The task is to find, among 11 gallium-doped crystals, one whose substitution energy is 4.18 eV to within 0.20 eV. Each candidate is calculated in turn with r2SCAN in the unnamed code.

We start from known values. The change in volume per atom of each candidate has been calculated before, and the table shows the results.

| candidate | crystal structure | defect | change in volume (%) |
|---|---|---|---|
| CaHgGeSe3 | P-6 | Ga-doped, cell of 36 atoms | −1.9 |
| VB2 | P6/mmm | Ga-doped, cell of 24 atoms | 5.9 |
| Mg2InAgS4 | I-42m | Ga-doped, cell of 40 atoms | 0.3 |
| Mo3Sn | Pm-3n | Ga-doped, cell of 32 atoms | −1.1 |
| MnCo2Ge | Heusler | Ga-doped, cell of 32 atoms | −0.1 |
| NiTe | NiAs type | Ga-doped, +0.5% biaxial strain in the (0001) plane, cell of 32 atoms | 1.1 |
| Cd4TeS3 | R-3m | Ga-doped, cell of 32 atoms | −0.4 |
| AlAgTe2 | I-42d | Ga-doped, cell of 32 atoms | 0.0 |
| Ni3Pd2Pt3Si4 | Pm | Ga-doped, cell of 24 atoms | 0.7 |
| YSi2 | I4_1/amd | Ga-doped, cell of 54 atoms | 0.2 |
| MgZnO2 | P3m1 | Ga-doped, cell of 32 atoms | 0.9 |

We can be guided by a trend seen before in gallium-doped crystals: those with a larger change in volume per atom mostly have a higher substitution energy.

The first candidate is Ga-doped Ni3Pd2Pt3Si4, and its substitution energy comes out as 0.37 eV. The result is below the target. The next candidate should have a larger change in volume per atom, so we take Ga-doped VB2 (5.9 %) and obtain 4.29 eV. We have found the crystal we were looking for, which ends the search.